### Locating a target bulk modulus within crystals of three elements

Target: bulk modulus of 135.59 GPa, tolerance 10.00 GPa. Candidates: 13 crystals of three elements. Method: PET-OMat-S. Program: UPET. Calculations are made one candidate at a time.

Earlier calculations give the following values of mean nearest-neighbour distance for the candidates.

| candidate | structure | mean nearest-neighbour distance (Å) |
|---|---|---|
| TiNbCo4 | R3m | 2.4840 |
| TiCoGe2 | Pmn2_1 | 2.4802 |
| Si7Ge3Sn4 | Imm2 | 2.4947 |
| AlMo2N3 | R32 | 2.0890 |
| Ta2NbN3 | Pmm2 | 2.0868 |
| Ti3Rh2Mo | P4/mmm | 2.6801 |
| Ni3Ag2Sn2 | C2/m | 2.5823 |
| ThV2H2 | P6/mmm | 2.0447 |
| In4Au3Sn2 | P3m1 | 2.8968 |
| LiMgPd2 | Heusler | 2.6824 |
| TiSnS4 | Imma | 2.4823 |
| Ta5MoC6 | C2/m | 2.2081 |
| Ni2TeSe | P-3m1 | 2.5620 |

Selection rule, valid for crystals of three elements: a larger mean nearest-neighbour distance mostly indicates a lower bulk modulus, according to earlier results.

The search begins with TiSnS4, which gives 40.25 GPa. To raise the result, Ta5MoC6 is chosen, whose mean nearest-neighbour distance is smaller (2.2081 Å). Its value is 315.82 GPa. Joining the last two results by a straight line gives a mean nearest-neighbour distance of about 2.3874 Å for the target. The closest candidate left is TiCoGe2, at 2.4802 Å, which yields 133.19 GPa. This crystal meets the criterion, which concludes the search.